Let us find, among 13 films with (0001) faces, one whose ionisation energy is 7.09 eV within 0.20 eV. We calculate the candidates one by one with PBEsol in GPAW 26.7.0. All crystal structures were first relaxed with PBE, and the calculations were then done on those structures.

From earlier calculations we already know the band gap of every candidate:

| candidate | crystal structure | film | band gap (eV) |
|---|---|---|---|
| Ge3N4(0001) | P6_3/m | 4.7 Å | 0.4 |
| SrCdPbP2(0001) | – | 15 Å, Pb at the surface | 0.3 |
| SrZnCdP2(0001) | – | 15 Å, Zn at the surface | 0.4 |
| Si(0001) | P6_3/mmc | 9.5 Å, H-capped | 0.9 |
| MgGeO3(0001) | R-3 | 18.6 Å | 3.6 |
| GeO2(0001) | P3_221 | 9.6 Å | 3.4 |
| SrMgCdP2(0001) | – | 15 Å, Mg at the surface | 1.0 |
| GaInO3(0001) | R-3 | 9.5 Å | 1.7 |
| MgSiO3(0001) | R-3 | 18.3 Å | 4.2 |
| In2S3(0001) | R-3c | 8.9 Å | 1.7 |
| SiO2(0001) | – | 7 Å, O at the surface | 3.6 |
| Al2O3(0001) | R-3c | 6.6 Å | 4.9 |
| Si2SO3(0001) | – | 7 Å, S at the surface | 2.8 |

For films with (0001) faces, earlier results show the band gap and the ionisation energy mostly rising together, so a larger band gap suggests a higher ionisation energy. That guides our choice.

We start with MgSiO3(0001), which gives 5.18 eV.

Since the result is too low, Al2O3(0001) comes next. Its band gap of 4.9 eV is larger. The calculation gives 7.00 eV.

The result is close enough, so the search can stop here with this crystal.